The goal is a volume per atom of 31.692 Å³, within 0.400 Å³, among 9 crystals that contain sulfur. We calculate candidates one by one with Stillinger-Weber in LAMMPS 22 Jul 2025. The following table gives the mean atomic mass, known in advance, for each candidate.

| candidate | structure | mean atomic mass (u) |
|---|---|---|
| Cd2HgS3 | P3m1 | 86.93 |
| Hg5Te4S | Imm2 | 154.54 |
| Cd4Hg2SeS5 | P3m1 | 90.84 |
| Zn2Cd2TeSe2S | Pmm2 | 84.15 |
| ZnCd3Te3S | R3m | 102.18 |
| Hg5TeSeS3 | Imm2 | 130.57 |
| Cd3Te2S | P31m | 104.08 |
| Zn8TeSe2S5 | Pm | 60.56 |
| Zn5Cd2HgS8 | Pm | 63.05 |

Earlier results for crystals that contain sulfur show that those with a higher mean atomic mass mostly have a larger volume per atom. We use this to guide the choice.

First comes ZnCd3Te3S, with a result of 30.030 Å³. Too low, so we pick Hg5TeSeS3, with a higher mean atomic mass of 130.57 u, and get 27.223 Å³. For Hg5TeSeS3, the value goes the wrong way, which shows that the mean atomic mass is not all that counts. We need a higher result, so we take Hg5Te4S, with a higher mean atomic mass of 154.54 u. The calculation gives 31.720 Å³. This is the crystal we look for, and no further candidates are needed.